Using LDA in GPAW, runs on ZrN (NiAs type) are made at several values of strain along [11-20] under uniaxial stress until the transverse strain comes to 0.337 %, within 0.030 %. Calculations could be carried out only at the following settings: -1.5, -0.75, +0.75 and +1.5 %.

A first calculation was made at +0.75 %. It gave -0.164 %. It is known that a crystal that is stretched in one direction usually shrinks across it. As the present value is too low, the search moved to -0.75 %, which gave 0.167 %.

A straight line through the last two runs reaches the target at about -1.52 %. The nearest available setting, -1.5 %, gave 0.336 %. The result agrees with the target of 0.337 % within the tolerance, so no further runs are needed. The search took three runs.